For CoPt3Si3Ge (Pm), the question is which biaxial strain in the (010) plane brings the volume per atom to 14.1 Å³, within 0.1 Å³. Runs with r2SCAN+rVV10 in VASP settle it. Only a discrete set of settings can be examined here, namely -2, -1, 0, +1 and +2 %.

A first calculation at 0 % yields 14.4 Å³.
The value so far is too high. Since stretching a crystal usually gives it more volume, the next setting lies on the side that corrects this, and it is -1 %. It gives 14.3 Å³.
Drawing a straight line through the last two results, we expect the target at about -3.0 %. The closest setting we can use is -2 %. It gives 14.1 Å³.
That is within the tolerance, and the search stops here.